We look for a crystal with a density of 14.4 g/cm³, allowing 0.4 g/cm³. There are 10 candidates, all crystals that contain chromium. The calculations use r2SCAN in the unnamed code, one candidate at a time.

Known values of the mean atomic mass for all candidates:

| candidate | structure | mean atomic mass (u) |
|---|---|---|
| Cr3MoO12 | P4mm | 28 |
| Cr2W3MoN6 | R3 | 70 |
| NbCrC2 | P-6m2 | 42 |
| CrRe2MoO12 | I4/mmm | 45 |
| Cr2Pd3Pt3 | Fmmm | 126 |
| TaCr3CN3 | P3m1 | 49 |
| V2CrFe | Heusler | 52 |
| MnCr2S4 | spinel | 41 |
| VCrAs2 | Pmc2_1 | 63 |
| CrPdPt3 | Cm | 149 |

Among crystals that contain chromium, earlier results link mean atomic mass and density. A higher mean atomic mass mostly means a higher density. We pick candidates on that basis.

The first candidate is TaCr3CN3. Its density comes out as 9.1 g/cm³.

Too low. Next is Cr2W3MoN6, whose mean atomic mass is higher (70 u). The result is 12.2 g/cm³.

Below the target. The next candidate, Cr2Pd3Pt3, has a higher mean atomic mass of 126 u. It gives 14.2 g/cm³.

This is the crystal we were looking for.